Goal: find the biaxial strain in the (100) plane at which Cu3PSe4 (Pmn2_1) has a volume per atom of 19.79 Å³ (±0.02 Å³). All runs used PBEsol in VASP 6.6.1. Runs are only available at -1, -0.5, 0, +0.5 and +1 %.

A first run at 0 % gives 20.01 Å³. Since stretching a crystal usually gives it more volume and the value so far is too high, -1 % is the next setting to try. It gives 19.80 Å³. That is within the tolerance, so the search stops here.